Here we search among 14 crystals of space group P6_3/mmc for an effective hole mass of 2.511 mₑ. A result within 0.100 mₑ counts as a match. We calculate the candidates one after another with r2SCAN in VASP. The table below lists the band gap of each candidate, known from earlier calculations.

| candidate | band gap (eV) |
|---|---|
| BaPtS3 | 0.9 |
| SrAl2As2 | 0.4 |
| LiBC | 1.1 |
| ZnMoN2 | 0.5 |
| Ba3SrNb2O9 | 3.9 |
| Li3P | 1.1 |
| PbTe | 1.4 |
| PbSe | 1.5 |
| Ba3CaNb2O9 | 3.7 |
| AlInO3 | 3.0 |
| PbS | 1.7 |
| AlBiO3 | 1.8 |
| MgHCl | 3.7 |
| Ba3CaTa2O9 | 4.2 |

Among crystals of space group P6_3/mmc, a larger band gap mostly goes together with a larger effective hole mass, as earlier results show. This gives us a useful hint for choosing the next candidate.

We start with PbTe, whose effective hole mass comes out as 0.220 mₑ. Too low, so next comes Ba3CaTa2O9 with a larger band gap of 4.2 eV, giving 2.804 mₑ. Joining the last two results with a straight line points to a band gap near 3.9 eV. We choose Ba3SrNb2O9, whose band gap of 3.9 eV is closest, and get 2.497 mₑ. The result for Ba3SrNb2O9, 2.497 mₑ, meets the target of 2.511 mₑ. The search is finished after three runs.